For GaAg2BSe4 (I-4), the share of Se replaced by Te giving a lattice parameter c of 10.2345 Å (within 0.0400 Å) is determined by r2SCAN calculations in the unnamed code. The available settings are limited to 0, 25, 50, 75 and 100 %.

We start at 100 % and obtain 11.3397 Å.

With the value of the first run too high at the extreme setting, the search can proceed in one direction only. It continues with 75 %, giving 11.0030 Å.

The last two runs, joined by a straight line, point to about 18 %. The nearest setting, 25 %, gives 10.3645 Å.

The last step went the right way but not far enough, so 0 % is next. It gives 10.1511 Å.

With the target of 10.2345 Å falling between the results for the neighbouring settings 0 % and 25 %, and neither within tolerance, the search ends without a match. The best available setting is 0 %, giving 10.1511 Å. The target would be reached at about 10 % on a straight line between the two.